# Searching crystals that contain calcium for a wanted minimum direct gap

We are looking for a crystal among 10 crystals that contain calcium whose minimum direct gap is 5.2 eV to within 0.2 eV. The minimum direct gap is calculated for one candidate after another, using LDA in GPAW. Before these calculations, the structures had been relaxed with another method, r2SCAN.

Here are the candidates with their mean atomic mass, which is known in advance.

```
candidate     structure  mean atomic mass (u)
Ca2Mg4Bi3P         P3m1                  83.5
CaSn2PbO6         I-42m                  58.1
CaC2               C2/m                  21.4
CaGa2Te4           Cccm                  98.6
Ca2ScSbO6        P4/mmm                  34.3
CaTeO4             Cmcm                  38.6
KCaCO3F           P-6m2                  22.6
CaCO3              R-3c                  20.0
Cs4CaPb3Br12      Im-3m                 107.6
CaCl2              Pnnm                  37.0
```

To choose among the candidates, we relied on a trend seen in earlier results for crystals that contain calcium: a higher mean atomic mass mostly goes with a smaller minimum direct gap.

1. We begin the search with CaTeO4 and obtain a minimum direct gap of 2.5 eV.
2. We need to bring the value up, so the next crystal should have a lower mean atomic mass. We pick CaC2 (21.4 u) and get 2.6 eV.
3. That is too low. The next candidate should have a lower mean atomic mass, so we choose CaCO3, with 20.0 u, and obtain 5.1 eV.

This crystal is therefore the one we set out to find, with 5.2 eV as the target, and no further candidates needed checking.